For NiPtSiGe (Pm), which biaxial strain in the (100) plane gives a volume per atom of 13.851 Å³ within 0.030 Å³? Calculations with PBEsol in VASP decide. Restriction: the setting is limited to -2, -1, 0, +1 and +2 %.

The first run is at 0 % and gives 13.980 Å³.

The value so far is too high. Since stretching a crystal usually gives it more volume, the next setting is -1 %, on the side this indicates. It gives 13.838 Å³. The result lies within the tolerance around the target 13.851 Å³. The search stops after two runs.